Search among 8 crystals of two elements for one with a maximum atomic spin moment of 3.88 μB, with a tolerance of 0.20 μB. The maximum atomic spin moment of each candidate is calculated in turn, with PBE+SOC in Elk. Relaxation of the structures was done separately, with PBEsol, ahead of these runs.

From earlier runs, the density of states near the Fermi level of each candidate is as follows.

| candidate | structure | DOS within 0.2 eV of the Fermi level (states/eV per atom) |
|---|---|---|
| CoCu | WC type | 1.0 |
| MnAl | CsCl type | 1.0 |
| CuRh | WC type | 1.5 |
| MnAu | CsCl type | 0.6 |
| MnZn | CsCl type | 0.5 |
| TiSi2 | fluorite | 1.1 |
| MnNi | CsCl type | 0.7 |
| MnS | rock salt | 0.6 |

Previous data on crystals of two elements link a higher density of states near the Fermi level to a smaller maximum atomic spin moment in most cases, and that steers which candidate comes next. MnAl is calculated first and gives 1.81 μB. Below target, so the next pick is MnAu, whose density of states near the Fermi level, 0.6 states/eV per atom, is lower. Result: 3.76 μB. This is the crystal we were looking for, so the search stops here.